Target: a volume per atom of 14.3 Å³ for ZrSi3Ge2C2 (R3m), within 0.1 Å³, reached by adjusting the pressure. Each run is a PBEsol calculation in VASP. The available settings are limited to 0, 2.5, 5 and 10 GPa.

First, 0 GPa is tried, giving 14.8 Å³. So far the result is too high. It is known that pressure lowers the volume per atom. The next setting was therefore 5 GPa, which gave 14.3 Å³. This result lies within the tolerance, so no further runs are needed. Total: two runs.